## Matching a wanted band gap within a set of crystals that contain magnesium

The task is to find, among 14 crystals that contain magnesium, one whose band gap is 2.378 eV, within 0.200 eV. Candidates are calculated one after another with PBE in SIESTA 5.4.2. Earlier calculations give the following values of mean nearest-neighbour distance for the candidates:

| candidate | structure | mean nearest-neighbour distance (Å) |
|---|---|---|
| MgZnHgS3 | P3m1 | 2.45 |
| LiY3Mg2Pd2 | R-3m | 2.88 |
| Mg3SbP | Cmme | 2.66 |
| Mg10GaTl | C2 | 3.11 |
| La2MgZn | P4/mmm | 3.34 |
| Mg3ScGaO6 | R3m | 2.00 |
| MgCd2HgTe4 | Cm | 2.84 |
| MgH2 | rutile | 1.95 |
| Mg2Zn2SeS3 | Cm | 2.40 |
| Mg3CdF8 | Amm2 | 2.05 |
| Mg3Zn2CdTe6 | Pm | 2.75 |
| SrMgCuAs2 | P3m1 | 2.70 |
| YMg2B6 | Cmmm | 2.05 |
| Ca2MgP2O8 | R-3m | 1.71 |

Earlier results for crystals that contain magnesium show that those with a larger mean nearest-neighbour distance mostly have a smaller band gap. We use this to guide the choice.

1. We start with SrMgCuAs2. Its band gap comes out as 0.000 eV.
2. The result is below the target, which points to a crystal with a smaller mean nearest-neighbour distance. For Mg3CdF8, with a mean nearest-neighbour distance of 2.05 Å, the value obtained is 4.818 eV.
3. The linear estimate from the last two results points to a mean nearest-neighbour distance near 2.38 Å. The nearest remaining crystal is Mg2Zn2SeS3 (2.40 Å), which gives 2.325 eV.

That matches the target within the tolerance. This crystal is the one we were looking for.